We calculate the maximum zone-centre phonon frequency without LO shift of 8 crystals of space group Cmmm one by one with PBEsol in the unnamed code until one reaches 396 cm⁻¹ within 20 cm⁻¹. Each candidate comes with a known mean atomic mass, listed below.

```json
[
  {"candidate": "V4C3O", "mean atomic mass (u)": 32.0},
  {"candidate": "BaNi3O4", "mean atomic mass (u)": 47.2},
  {"candidate": "AlWS4", "mean atomic mass (u)": 56.5},
  {"candidate": "Ti2NbMoN4", "mean atomic mass (u)": 42.6},
  {"candidate": "Ti3MoN4", "mean atomic mass (u)": 36.9},
  {"candidate": "Mo2SiGe", "mean atomic mass (u)": 73.2},
  {"candidate": "TaSbSe4", "mean atomic mass (u)": 103.1},
  {"candidate": "TaNbMo2", "mean atomic mass (u)": 116.4}
]
```

Among crystals of space group Cmmm, a higher mean atomic mass mostly goes with a lower maximum zone-centre phonon frequency without LO shift, according to earlier results. The search uses this to pick candidates.

The first candidate is Ti2NbMoN4, and its maximum zone-centre phonon frequency without LO shift comes out at 612 cm⁻¹.

We are above the target and move to a higher mean atomic mass: Mo2SiGe, at 73.2 u, yields 402 cm⁻¹.

This is the crystal in question, and the search ends after two runs.